## Lattice parameter c of W2MoS9 (Cmmm) as a function of pressure

At which pressure does the lattice parameter c of W2MoS9 (Cmmm) reach 4.585 Å, within 0.004 Å? MACE-MPA-0 calculations in MACE 0.3.16 are used to find out. Only 0, 1, 2, 3 and 4 GPa can be used as settings for the runs.

The search begins at 2 GPa, with a result of 4.605 Å. The search moves to 4 GPa, because the value is too high and pressure usually shortens the lattice parameters. The result there is 4.566 Å. A straight line through the last two runs reaches the target at about 3.0 GPa. The nearest available setting is 3 GPa, which gives 4.585 Å. This is within the tolerance, so the search ends after three runs.